To find the strain along [001] under uniaxial stress at which Fe (I4/mmm) attains a density of states near the Fermi level of 1.232 states/eV per atom, within 0.004 states/eV per atom, we performed a series of PBE calculations with FLEUR. Since runs are possible only at -1.2, 0, +1.2 and +2.4 %, the answer is restricted to these values.

At +2.4 %, the initial run gives 1.208 states/eV per atom. The opening run used an extreme setting and fell short of the target. This left settings on only one side to test, so +1.2 % was tried next and yielded 1.231 states/eV per atom. This value lies within the tolerance, so the search was complete after two runs.